For GaInCu2Se4 (I-4), we look for the biaxial strain in the (001) plane that brings the strain normal to the plane to -2.7 %, within 0.3 %. The runs are done with PET-MAD-S 1.6 in UPET. Runs can only be done at -2, -1, +1 and +2 %. Nothing in between is available.

The search begins at +1 %, with a result of -1.3 %. We know that a crystal that is stretched in a plane usually gets thinner across it. With the value so far too high, the next setting to try is +2 %. It gives -2.6 %. The target of -2.7 % is met within the tolerance, and the search finishes after two runs.